We look for the thickness of a hydrogen-capped film with (11-20) faces that brings the ionisation energy of SiGe3 (R3m) to 4.427 eV (tolerance 0.010 eV), calculating with PBEsol in SIESTA. Structures come from an earlier relaxation with PBE. Runs are restricted to 6, 8, 10 and 12 Å, and no other settings can be requested.

The search begins at 10 Å, with a result of 4.354 eV.

The value is too low. With a single point the direction is unclear, so we try 6 Å, which gives 4.590 eV.

Since 6 Å and 10 Å bracket the target, we try 8 Å, between them, and get 4.434 eV.

This meets the target of 4.427 eV within tolerance, and the search ends after three runs in total.

For reference, the runs described above are listed here in order of execution.

\begin{tabular}{lr}
\hline
thickness (Å) & ionisation energy (eV) \\
\hline
10 & 4.354 \\
6 & 4.590 \\
8 & 4.434 \\
\hline
\end{tabular}